To locate the biaxial strain in the (001) plane giving a band gap of 0.352 eV (within 0.010 eV) for LaTa2AlSe8 (C2), a series of PBE calculations was run in GPAW. The grid of settings comprised 0, +1.5, +3 and +4.5 % only.

Starting at 0 %, we obtained 0.251 eV. Since the result from the extreme setting used first was too low, all remaining candidates lay on one side of it. The run with +1.5 % followed and yielded 0.351 eV. This agreed with the target of 0.352 eV within the tolerance, and no more runs were needed after two runs.